To find a crystal with a density of 8.62 g/cm³ (within 0.20 g/cm³) among 9 crystals with the half-Heusler structure, I ran PET-OMAD-S calculations in UPET 0.3.1, one candidate after another. The mean atomic mass of each candidate, which was already available, is shown in the table that follows.

```
candidate	mean atomic mass (u)
HfInAu	163.4
InAuPd	139.4
NbRhSi	74.6
GaInPt	126.5
NbFeBi	119.2
PtIrSi	138.5
TiInAu	119.9
LiAuSb	108.6
MgAuSn	113.3
```

For crystals with the half-Heusler structure, previous results suggest that where the mean atomic mass is higher, the density is mostly higher too. I let that guide the search.

NbFeBi was calculated first and gave a density of 10.96 g/cm³. Too high, so I moved to a crystal with a lower mean atomic mass, namely LiAuSb (108.6 u), which gave 8.55 g/cm³. So this is the crystal in question, and the search ended after two runs.